### Screening of crystals that contain boron for a target band gap on the k-point mesh

Sought: a crystal, out of 13 crystals that contain boron, whose band gap on the k-point mesh is within 0.20 eV of 3.92 eV. Method: PBE+U. Program: VASP 6.6.1. One candidate per run. A gap below 0.1 eV counts as zero. The candidates and their formation energy, taken from earlier calculations:

```
candidate,structure,formation energy (eV/atom)
EuEr4Fe2B7,Cmmm,-0.01
EuMn6Fe6B6,R-3m,-0.19
SrFeBO4,Ccc2,-2.66
Gd3Ni7BC,P6_3/mmc,-0.33
Cr3BTeO9,P6_3,-2.17
Fe4B3SbO10,Cm,-2.08
Sr2FeB6O12,P-1,-2.90
RbFeB3O6,P-1,-2.58
Li6FeB4O10,P-1,-2.58
Gd3Fe11B4,P6/mmm,-0.24
CaV2B2O7,R-3c,-2.81
NdEu2Ni13B2,P6/mmm,-0.24
GdIr3SiB3,P6_3/m,-0.30
```

The selection uses a trend seen in earlier results for crystals that contain boron: a higher formation energy mostly comes with a smaller band gap on the k-point mesh.

1. The first candidate is NdEu2Ni13B2. Its band gap on the k-point mesh comes out as 0.00 eV.
2. Since the result falls short of the target, the search turns to Sr2FeB6O12, whose formation energy is lower, at −2.90 eV/atom. Its result is 3.91 eV.

This is within the tolerance of the target, so this crystal is the one sought.